# Search among films that contain selenium for a wanted minimum direct gap

Calculations with PBEsol (VASP) were run on one candidate after the other to find which of 11 films that contain selenium has a minimum direct gap of 2.334 eV, with a tolerance of 0.080 eV. From earlier calculations, the mean nearest-neighbour distance is already known for every candidate. These values are collected below.

| candidate | crystal structure | film | mean nearest-neighbour distance (Å) |
|---|---|---|---|
| Si2SeO3(0001) | – | 7 Å, Se at the surface | 1.696 |
| Hg2SeS(110) | – | 9 Å, S at the surface | 2.525 |
| MgZnSe2(11-20) | R3m | 6.1 Å | 2.432 |
| MgCdSe2(110) | I-42d | 6.4 Å | 2.540 |
| Mg2Zn2SeS3(11-20) | P3m1 | 7.9 Å | 2.332 |
| ZrSe2(100) | Pca2_1 | 6.7 Å | 2.544 |
| MgBeSe2(11-20) | P3m1 | 9.7 Å | 2.283 |
| MgHgTeSe(11-20) | P3m1 | 6.7 Å | 2.610 |
| Pb2TeSe(110) | P4mm | 12.7 Å | 2.932 |
| Zn4CdSe5(100) | I-4m2 | 4.0 Å | 2.388 |
| Ge2TeSe(11-20) | R3m | 8.1 Å | 2.653 |

Earlier results for films that contain selenium show that those with a larger mean nearest-neighbour distance mostly have a smaller minimum direct gap. This trend guided the choice of candidates.

To begin, Mg2Zn2SeS3(11-20) is taken, giving a minimum direct gap of 2.677 eV.

As the value is above the target, MgZnSe2(11-20) is chosen next for its larger mean nearest-neighbour distance of 2.432 Å, and it gives 2.269 eV.

Hence this crystal is the one being looked for, and no further candidates need to be examined.